The question was at which pressure the band gap of K3Sb (P6_3/mmc) reached 0.92 eV, within 0.02 eV. It was answered with r2SCAN calculations in VASP. Runs were available for 0, 1, 2 and 4 GPa, and only for these.

The run at 0 GPa came first and yielded 0.80 eV. The value from the first run was too low. That run had used an extreme setting, so all remaining settings lay on one side of it, and 2 GPa came next, giving 0.99 eV. The straight line through the last two points crossed the target at about 1.3 GPa. At 1 GPa, the nearest setting, the result was 0.91 eV. The result lay within the tolerance of the target, so no further runs were made.

The following table records every run in the order it was made.

\begin{tabular}{lr}
\hline
pressure (GPa) & band gap (eV) \\
\hline
0 & 0.80 \\
2 & 0.99 \\
1 & 0.91 \\
\hline
\end{tabular}